Determination of the pressure giving a set density for NbRu (P4/mmm)

Task: find the pressure at which NbRu (P4/mmm) has a density of 11.002 g/cm³ (tolerance 0.040 g/cm³). Method: PBEsol, in VASP. Given: calculations can be carried out at 0, 5, 10, 15 and 20 GPa and at no intermediate or further setting.

The first run is at 0 GPa and gives 10.425 g/cm³. It is known that pressure raises the density. With the value too low, the search moves to 5 GPa, which gives 10.622 g/cm³. By a straight line through the last two points, the target lies at about 14.6 GPa. Next run at 15 GPa, the nearest possible setting, gives 10.985 g/cm³. That meets the target: 15 GPa, with 10.985 g/cm³, after three runs.